For Si2N2O (Cmc2_1), the density depends on the share of Si replaced by Ge. Runs with SevenNet-0 in SevenNet find the share of Si replaced by Ge that gives 3.21 g/cm³, within 0.08 g/cm³. Runs are possible only at 0, 25, 50, 75 and 100 %.

The first run, at 50 %, gives 3.64 g/cm³. The value so far is too high. A second run follows at 100 %, to see which way to go. Result: 4.39 g/cm³. A straight line through the last two runs reaches the target at about 21 %. The nearest available setting is 25 %. It gives 3.22 g/cm³. The result is close enough to the target. No further run is needed.